Finding the biaxial strain in the (010) plane that gives Al3Ga3P4N2 (Cm) a chosen in-plane stress

The question here is at which biaxial strain in the (010) plane the in-plane stress of Al3Ga3P4N2 (Cm) reaches 2.221 GPa, within 0.200 GPa. We answer it with SevenNet-0+D3(BJ) calculations in SevenNet. The list of possible settings is short: -1.6, -0.8, +0.8 and +1.6 %. Nothing outside that list can be run.

First we try +0.8 %. The result is 1.067 GPa.

Here the physics tells us where to go: more stretching needs more tensile stress. Our value is too low, so we step to +1.6 % and get 2.124 GPa.

Close enough, so no further runs are needed.